## Finding the strain along [010] under uniaxial stress that gives Sr2HfTiO6 (Pmm2) a desired minimum direct gap

To find out which strain along [010] under uniaxial stress gives Sr2HfTiO6 (Pmm2) a minimum direct gap of 2.81 eV, within 0.01 eV, we carry out a series of PBEsol calculations in VASP. Calculations are available only at the following settings: -1, 0, +1 and +2 %.

At 0 %, the first run gives 2.74 eV. That falls short of the target. To learn which direction helps, we make a second run at +1 %, which gives 2.68 eV. From a linear estimate based on the last two runs, the target should be reached near -1.2 %. The closest setting we can use is -1 %, and it yields 2.81 eV. Since this agrees with 2.81 eV within the tolerance, the search is complete after three runs.